**Searching among crystals that contain gallium for a given Debye temperature**

The task is to find, among 13 crystals that contain gallium, a crystal whose Debye temperature is 255.3 K, with a tolerance of 10.0 K. Each candidate is calculated in turn using PBEsol in the unnamed code. For each candidate we already know the mean atomic mass, as listed below.

| candidate | structure | mean atomic mass (u) |
|---|---|---|
| Al2Ga4P5N | C2 | 41.81 |
| GaRu | CsCl type | 85.40 |
| Ga4GeSb2Te | I-42m | 90.33 |
| Ga6PN5 | P31m | 43.28 |
| AlGa2As3 | I-4m2 | 65.20 |
| Ga3In2Sb5 | I-4m2 | 104.76 |
| Ga6Sb2AsP3 | P3m1 | 69.14 |
| Ga4GeSb2Se | I-42m | 84.25 |
| TiGaRu2 | P4/mmm | 79.93 |
| Ga2InN3 | Imm2 | 49.38 |
| Ga2CdS4 | I-4 | 54.30 |
| GaInAsP | P-4m2 | 72.61 |
| Ba3GaO5 | I4/mcm | 62.41 |

Among crystals that contain gallium, a higher mean atomic mass has mostly gone together with a lower Debye temperature in earlier results, and this is used to choose among the candidates. Starting with AlGa2As3, we obtain a Debye temperature of 346.0 K. That is too high, so the next candidate is a crystal with a higher mean atomic mass: TiGaRu2, whose mean atomic mass is 79.93 u. It gives 445.6 K. Contrary to the rule of thumb, TiGaRu2 takes us further from the target. Clearly mean atomic mass is not the only factor, and we continue. As the result lies above the target, the next choice is Ga3In2Sb5, with a higher mean atomic mass of 104.76 u. It gives 223.6 K. As the result lies below the target, the next choice is GaRu, with a lower mean atomic mass of 85.40 u. It gives 437.3 K. Since the value exceeds the target, the next candidate should have a higher mean atomic mass. This is Ga4GeSb2Te, at 90.33 u, which yields 258.0 K. Since this agrees with 255.3 K, the crystal sought has been found, after five runs.